## Screening crystals of space group R3m for a target shear modulus

Which of 11 crystals of space group R3m has a shear modulus of 12.5 GPa, within 3.0 GPa? We calculated the shear modulus with PET-OMat-S in UPET, one candidate at a time. For each candidate, the mean nearest-neighbour distance is already available from earlier calculations and is given in the table below.

\begin{tabular}{lr}
\hline
candidate & mean nearest-neighbour distance (Å) \\
\hline
InB4PN4 & 1.68 \\
Li4NiHg2Sn & 2.65 \\
ScAl2InN4 & 2.15 \\
Si3Ge3PbC & 2.20 \\
Hf2Nb2N3 & 2.23 \\
GaIn4As3P2 & 2.58 \\
Li2MnCo3O8 & 1.90 \\
CdHgS2 & 2.58 \\
Cd7Te5Se2 & 2.79 \\
Al4As2PN & 2.24 \\
YAlN2 & 2.00 \\
\hline
\end{tabular}

Among crystals of space group R3m, a larger mean nearest-neighbour distance has mostly been found together with a lower shear modulus in earlier results, and the selection of candidates was guided accordingly.

1. The calculation for YAlN2, taken first, gives 42.9 GPa.
2. To lower the result, we selected a crystal with a larger mean nearest-neighbour distance: Al4As2PN, at 2.24 Å. Its calculation yields 31.4 GPa.
3. A straight line through the two most recent results meets the target at a mean nearest-neighbour distance near 2.63 Å. The nearest remaining candidate, Li4NiHg2Sn with 2.65 Å, gives 19.5 GPa.
4. With the value above the target, the search moved to Cd7Te5Se2, a crystal with a larger mean nearest-neighbour distance (2.79 Å), which gives 13.8 GPa.

The result lies within the tolerance, and this crystal is therefore the one sought.